# Matching a target minimum direct gap within a set of crystals of three elements

Using PBE in CP2K 2026.2, we went through 11 crystals of three elements one candidate at a time, looking for one with a minimum direct gap of 0.88 eV, within 0.10 eV. We used structures that had previously been relaxed with PBEsol. The table below gives the mean atomic mass of each candidate, which is known beforehand.

\begin{tabular}{lr}
\hline
candidate & mean atomic mass (u) \\
\hline
K4TeO5 (P-1) & 36 \\
ZnSeO3 (Pbca) & 38 \\
BaLiBi (P-6m2) & 118 \\
In6TeO12 (R-3) & 53 \\
Zn2TeSe (Pmn2\_1) & 84 \\
ZrSiO4 (P321) & 31 \\
LaBiO3 (R3c) & 79 \\
GaIn3N4 (C2/m) & 59 \\
TiSiO4 (F-43m) & 23 \\
In2AuCl3 (P-3m1) & 89 \\
Y2GeS4 (I-4m2) & 54 \\
\hline
\end{tabular}

In earlier results for crystals of three elements, candidates with a higher mean atomic mass mostly had a smaller minimum direct gap, so we let the mean atomic mass steer the search.

1. The first candidate is In6TeO12, with a minimum direct gap of 1.14 eV.
2. The result exceeds the target, which points to a higher mean atomic mass. We therefore take Y2GeS4 (54 u) and obtain 1.37 eV.
3. The result for Y2GeS4 moved away from the target, against the rule of thumb, so the mean atomic mass is not all that matters here. We continue the search. Being above the target, this calls for a candidate with a higher mean atomic mass. GaIn3N4, at 59 u, gives 0.98 eV.

This is close enough to 0.88 eV to satisfy the tolerance, and we take this crystal as the result.